# CoSi2 (fluorite): finding the shear strain between [110] and [001] that gives the wanted mean nearest-neighbour distance

Our target is a mean nearest-neighbour distance of 2.2914 Å for CoSi2 (fluorite), within 0.0010 Å. We vary the shear strain between [110] and [001] and calculate each setting with r2SCAN in the unnamed plane-wave code. At present the workflow accepts just the settings 0, +2.25, +4.5 and +6.75 %.

Our first run uses 0 % and returns 2.3014 Å. At the outermost setting the first run gives a value that is too high. The remaining candidates all lie on one side, and the next run, with +2.25 %, gives 2.2911 Å. The value is close enough to 2.2914 Å, so no further runs follow.